The task is to identify which of 16 crystals of four elements has a band gap of 2.973 eV, within 0.300 eV. The band gap is calculated with HSE06 in VASP 6.6.1, one candidate at a time. The calculations were performed on structures that had been relaxed with PBE beforehand. For all candidates, the mean atomic mass is available in advance, as shown below.

| candidate | structure | mean atomic mass (u) |
|---|---|---|
| BaCa2PbO | P4/mmm | 88.1 |
| TlBiSeO | P4/mmm | 127.1 |
| Ge4PbTe3Se2 | I4mm | 103.8 |
| BaTi2PbO6 | Pmm2 | 53.6 |
| LiH2ClO | Cmcm | 12.1 |
| ZrHfSi2O8 | C222 | 37.8 |
| La2YScO6 | P-3m1 | 50.8 |
| KScSn2O6 | Pmm2 | 41.7 |
| SrCuBiSe3 | Cmcm | 99.5 |
| CsRbMg2Cl6 | P-6m2 | 48.0 |
| Sc2AlGaSe6 | R3 | 66.0 |
| AlGaSbAs | Pc | 73.3 |
| ZrHfTi2O8 | P-1 | 41.1 |
| GaSb7As4P4 | Pmm2 | 84.1 |
| Zr2HfGeO8 | Imm2 | 46.8 |
| TiSnP2N6 | Imm2 | 31.3 |

Earlier results for crystals of four elements show that those with a higher mean atomic mass mostly have a smaller band gap. This guides the choice of candidates.

TlBiSeO is calculated first. Its band gap is 0.000 eV. As the result falls short of the target, the next candidate should have a lower mean atomic mass. GaSb7As4P4, at 84.1 u, is chosen and yields 0.000 eV. The value is below the target. A lower mean atomic mass is therefore sought, and KScSn2O6 (41.7 u) is calculated next, giving 2.993 eV. The calculation for KScSn2O6 gives 2.993 eV, which meets the target. The search thus ends after three runs.